This section determines the biaxial strain in the (001) plane at which the in-plane stress of ZnSnAs2 (I-42d) equals 0.73 GPa to within 0.09 GPa, using LDA calculations in CP2K 2026.2. Calculations can be carried out only at -1, -0.5, +0.5 and +1 %.

The first run, at −0.5 %, gives −0.50 GPa. The current value is too low. It is known that more stretching needs more tensile stress. The search therefore moves to +0.5 %, which yields 0.46 GPa.

From a linear estimate based on the last two runs, the target lies at about +0.78 %. The next run is therefore made at +1 %, the nearest available setting, and gives 0.91 GPa. Neither +0.5 % nor +1 % gives a result within the tolerance, although they are neighbouring settings and the target, 0.73 GPa, lies between their results. The closest result is 0.91 GPa, for +1 %. A linear estimate places the target at about +0.80 %.